**A target minimum direct gap and where to find it among crystals of two elements**

The goal is a minimum direct gap of 3.269 eV, within 0.200 eV, found among 14 crystals of two elements. The minimum direct gap of each candidate is calculated in turn with PBEsol+D3(BJ) in GPAW 26.7.0. All structures had been relaxed with HSE06+D3 before these calculations. Already known for all candidates is the mean atomic mass, listed below.

```
candidate       mean atomic mass (u)
InBr3 (C2/m)                      89
Te2C (Pnma)                       89
HgI (I4/mmm)                     164
HgS (Pnma)                       116
SnS2 (P2_1/c)                     61
InSe (P-6m2)                      97
AuCl3 (P2_1/c)                    76
As2Se3 (C2/m)                     77
CO2 (Pnma)                        15
CF4 (C2/c)                        18
HgS (P3_221)                     116
SiS2 (P2_1/c)                     31
GaSe (P-6m2)                      74
CS2 (Pbcn)                        25
```

Among crystals of two elements, a higher mean atomic mass has mostly gone with a smaller minimum direct gap in earlier results. That guides the choice here.

The first candidate is Te2C. Its minimum direct gap comes out at 1.228 eV.

That is too low, so next is a crystal with a lower mean atomic mass. This is SnS2, at 61 u, and it gives 1.881 eV.

That is below the target. A crystal with a lower mean atomic mass should help, so CS2 (25 u) is next, giving 3.297 eV.

That fits the target of 3.269 eV. The crystal is found after three runs.